# Matching a target mean nearest-neighbour distance in AlCo (CsCl type) by varying the pressure

This search looks for the pressure that brings the mean nearest-neighbour distance of AlCo (CsCl type) to 2.4456 Å, with a tolerance of 0.0020 Å, using PW91 calculations run in GPAW. We were able to run the calculations at 0, 3, 6 and 12 GPa, and at no other settings.

A first calculation at 0 GPa gives a value of 2.4721 Å. With the value too high, the choice of the next setting follows from the fact that pressure usually brings the atoms closer together. Accordingly, 3 GPa is tried next, and it yields 2.4590 Å. Based on a linear estimate through the last two runs, the target should lie at about 6.1 GPa. At 6 GPa, the nearest available setting, the result is 2.4468 Å. Since this matches the target of 2.4456 Å within the tolerance, no further runs are needed.